We search 9 crystals that contain titanium for one with an isotopically pure lattice thermal conductivity at 300 K of 3.5 W/(m K) to within 0.3 W/(m K), computing each candidate in turn with PBEsol in the unnamed code.

Below, each candidate is given with its transverse speed of sound from prior calculations.

| candidate | transverse speed of sound (km/s) |
|---|---|
| Ba3Zr2TiO9 (P-3m1) | 4.029 |
| ZrTiO4 (Pmc2_1) | 2.721 |
| MgTiO3 (R3c) | 4.622 |
| Ba3TiSn2O9 (P-3m1) | 3.826 |
| TiO2 (P2_1/c) | 4.697 |
| CaTi2PbO6 (Pmm2) | 2.614 |
| HfTiO4 (Pmc2_1) | 2.345 |
| SrTi2PbO6 (Pmm2) | 3.280 |
| TiO2 (Pbcn) | 4.494 |

The choice of the next candidate follows a trend seen in earlier results for crystals that contain titanium: a higher transverse speed of sound mostly accompanies a higher isotopically pure lattice thermal conductivity at 300 K. First, Ba3Zr2TiO9 is calculated, yielding 5.0 W/(m K). The result exceeds the target. We turn to Ba3TiSn2O9, whose transverse speed of sound is lower at 3.826 km/s, and obtain 5.6 W/(m K). Ba3TiSn2O9 departs from the rule of thumb, as its result lies further from the target. Factors beyond transverse speed of sound play a role. To lower the result, the search moves to a lower transverse speed of sound with SrTi2PbO6 (3.280 km/s), which gives 3.3 W/(m K). With the target of 3.5 W/(m K) met, this crystal is the one sought, found after three runs.